### Picking one of the crystals of space group R3m by its elastic constant C12

Among 12 crystals of space group R3m, we looked for one with an elastic constant C12 of 51.9 GPa, within 3.0 GPa. The elastic constant C12 was calculated with PET-OMAD-S in UPET, candidate by candidate. The mean nearest-neighbour distance of every candidate was already known from earlier calculations. Here they are.

```
candidate    mean nearest-neighbour distance (Å)
MgIrAs2                                     2.41
Zr3CN                                       2.26
Si2Ge3Sn2C                                  2.27
Si7SnC8                                     1.90
Hf2TiMoN4                                   2.17
Ga5As2P2N                                   2.26
TiCdBi2                                     2.85
Mg3Zn4Se5S2                                 2.43
InCdSbS                                     2.61
Si7Sn                                       2.37
In4SbAs2P                                   2.63
Ga2In3AsP4                                  2.46
```

For crystals of space group R3m, earlier data linked mean nearest-neighbour distance and elastic constant C12. A larger mean nearest-neighbour distance mostly came with a lower elastic constant C12. That guided which candidate we tried.

1. A first calculation on MgIrAs2 gave an elastic constant C12 of 108.2 GPa.
2. This was too high. We picked TiCdBi2, with a larger mean nearest-neighbour distance of 2.85 Å. The result was 51.6 GPa.

With 51.6 GPa, TiCdBi2 was close enough to 51.9 GPa. The search used two runs.